For LiZnP (half-Heusler), the share of P replaced by As is sought at which the maximum zone-centre vibration frequency equals 386.98 cm⁻¹ within 0.70 cm⁻¹. The search uses PBE as implemented in VASP 6.6.1. The available runs are restricted to 0, 25, 50 and 75 %.

The search begins at 0 %, where the value is 388.79 cm⁻¹. The first run was made at one end of the range of settings, and its value came out too high. Only settings on one side of it therefore remain, so 25 % was run next, giving 386.99 cm⁻¹. This is within tolerance of the target, so the search ends here.